This workflow searches for the biaxial strain in the (0001) plane that brings the strain normal to the plane of TaMo3Se8 (P-6m2) to -0.18 % (tolerance 0.04 %). Each run is a GFN1-xTB calculation in tblite 0.8.0. No intermediate settings are available, as runs are limited to -1.6, -0.8, +0.8 and +1.6 %.

Starting at +1.6 % gives a value of -0.36 %.

At this point the result is too low. It is known that a crystal that is stretched in a plane usually gets thinner across it, so the search moves to -0.8 %, obtaining 0.19 %.

A straight line through the last two runs reaches the target at about +0.81 %. The nearest available setting is +0.8 %, which gives -0.21 %.

That is within the tolerance of the target value, and no further runs are needed.

A complete list of the runs, in chronological order, is given below.

| strain (%) | normal strain (%) |
|---|---|
| 1.6 | -0.36 |
| -0.8 | 0.19 |
| 0.8 | -0.21 |